Searching crystals of four elements for a target effective electron mass

The aim is an effective electron mass of 0.27 mₑ (within 0.02 mₑ) among 9 crystals of four elements. LDA calculations in GPAW treat one candidate at a time. Geometry relaxation had been carried out with rev-vdW-DF2 before these calculations. From earlier calculations, the minimum direct gap of every candidate is already known and is given in the following table.

```
candidate           minimum direct gap (eV)
PtSnP2Se6 (C2)                         0.69
MgTi2GeO6 (R3)                         2.00
Sn2SbS2I3 (Cmc2_1)                     0.51
W2Mo2Te7Se (P3m1)                      0.78
Ge5Sn3Se5S3 (Pm)                       0.69
Ge3SnSe2S2 (Pm)                        0.93
Mg2CdSnO4 (Pm)                         0.97
AlGaB2N4 (P-6m2)                       1.97
Ge2SbSe2I3 (Cmcm)                      0.82
```

The choice of candidates relies on a trend from earlier results for crystals of four elements: a larger minimum direct gap mostly goes with a larger effective electron mass.

We begin with Ge3SnSe2S2, obtaining 0.34 mₑ. Since the value is too high, Ge2SbSe2I3 is tried next, having a smaller minimum direct gap of 0.82 eV. It yields 0.27 mₑ. After two runs, Ge2SbSe2I3 is found to give 0.27 mₑ, which meets the target.